We searched 11 boron-doped crystals that contain nitrogen for one with a change in volume per atom of -2.5 %, within 0.2 %, computing the change in volume per atom of each candidate in turn with PBEsol in VASP 6.6.1.

From earlier calculations, the candidates have the following values of distance to the site's neighbours.

| candidate | crystal structure | defect | mean distance to neighbours (Å) |
|---|---|---|---|
| TaWCN | Pmm2 | B-doped, cell of 32 atoms | 2.22 |
| ZrTi2CN2 | I4mm | B-doped, cell of 30 atoms | 2.24 |
| ZrHf2CN2 | P3m1 | B-doped, cell of 24 atoms | 2.30 |
| Si3N4 | P6_3/m | B-doped, cell of 28 atoms | 1.61 |
| WMo3N4 | P-6m2 | B-doped, cell of 32 atoms | 2.18 |
| Ge3N4 | I-43d | B-doped, cell of 28 atoms | 1.60 |
| W4MoN5 | P-6m2 | B-doped, cell of 40 atoms | 2.19 |
| Si2N2O | Cmc2_1 | B-doped, cell of 30 atoms | 1.55 |
| SiGeSnN4 | Pm | B-doped, cell of 28 atoms | 1.80 |
| Zr2NbN3 | P-3m1 | B-doped, cell of 24 atoms | 2.30 |
| HfTiCN | P4mm | B-doped, cell of 32 atoms | 2.21 |

Among boron-doped crystals that contain nitrogen, a larger distance to the site's neighbours has mostly gone with a larger change in volume per atom in earlier results, and this guides which candidate to try.

A first calculation for B-doped ZrTi2CN2 yields a change in volume per atom of 1.3 %. The result exceeds the target, so the next choice was B-doped Ge3N4, with its smaller distance to the site's neighbours of 1.60 Å. It gives -3.7 %. A linear estimate from the last two results points to a distance to the site's neighbours of about 1.75 Å. Among those left, B-doped SiGeSnN4 (1.80 Å) is closest, with a result of -0.1 %. A straight line through the last two results puts the target at a distance to the site's neighbours of about 1.67 Å. Of the remaining candidates, B-doped Si3N4 (1.61 Å) comes nearest, and it gives -2.5 %. That is close enough to the target, -2.5 %, and the search ends with this crystal after four runs.